In this example we have 13 crystals that contain gallium and want to find one whose volume per atom is 26.8 Å³, within 0.6 Å³. The volume per atom is calculated for one candidate at a time, using PET-MAD-S 1.6+D3(BJ) in UPET. To guide the search, we use the mean atomic mass, which is already known for every candidate and is listed in the following table.

```
candidate,structure,mean atomic mass (u)
Al3GaP4,P6_3mc,34.32
Ga2TeSe,R3m,86.50
GaAgTe2,I-42d,108.20
Al2Ga3SbAs3N3,P31m,54.31
Al3Ga2As5,I-4m2,59.50
ScAlGaN3,I4mm,30.61
Ga2S3,R-3c,47.13
AlGa4Sb5,R3m,91.47
Al2GaP3,P3m1,36.10
Ga4P3N,P-43m,48.23
GaIn3Se4,P3m1,91.26
Y3AlGa3InN8,Pm,45.61
Ga2In2As3P,C2,78.10
```

Earlier work on crystals that contain gallium shows a trend that helps here, since a higher mean atomic mass tends to come with a larger volume per atom. Following this trend, we can pick the next candidate more sensibly. To get started, we calculate ScAlGaN3 and obtain 9.6 Å³. Since the result is too low, the next candidate should have a higher mean atomic mass. GaAgTe2, at 108.20 u, gives 30.2 Å³. A linear estimate from the last two results gives a mean atomic mass of about 95.39 u. The closest remaining candidate is AlGa4Sb5, at 91.47 u. The result is 28.5 Å³. From a linear estimate based on the last two results, the target lies at a mean atomic mass of about 74.74 u. Among those left, Ga2In2As3P is nearest (78.10 u) and gives 24.4 Å³. Estimate by straight line: mean atomic mass ≈ 85.93 u. Next Ga2TeSe (86.50 u): 27.2 Å³. This crystal therefore meets the target of 26.8 Å³ within the tolerance, and the search stops after five runs.